Finding a chosen density among crystals that contain silicon

Among 13 crystals that contain silicon, one is wanted with a density of 5.31 g/cm³, give or take 0.10 g/cm³. The density comes from LDA calculations in CP2K 2026.2, run for one candidate at a time. The mean atomic mass of each candidate is already known and listed below.

```
candidate    structure  mean atomic mass (u)
Si5GePbC5           Cm                 40.03
ScInSiSnO7          P1                 38.05
MnNi2Si        Heusler                 50.10
Ti2SiGe           C2/m                 49.11
MgSiP2           I-42d                 28.58
Si3PbC4           P3m1                 42.44
SiS2            P3_121                 30.74
Si3GeC4           P3m1                 25.62
SiGe6Sn3           R3m                 82.00
Si4GeSnPbC5         Cm                 47.58
Si3Ge2SnN8          Pm                 32.88
Si2Ge3Sn2C         R3m                 65.44
Si3GeSnC3           Pm                 38.95
```

The choice here is guided by earlier results for crystals that contain silicon, where a higher mean atomic mass has mostly come with a higher density.

1. A first calculation for MgSiP2 yields a density of 2.33 g/cm³.
2. The value falls short, so the search turns to MnNi2Si, whose mean atomic mass is higher at 50.10 u. Its result is 7.74 g/cm³.
3. The last two results, joined by a straight line, suggest a mean atomic mass of about 40.43 u. Next is therefore Si5GePbC5, at 40.03 u, the nearest remaining candidate, giving 5.31 g/cm³.

This is the crystal that was being looked for, so the search ends here.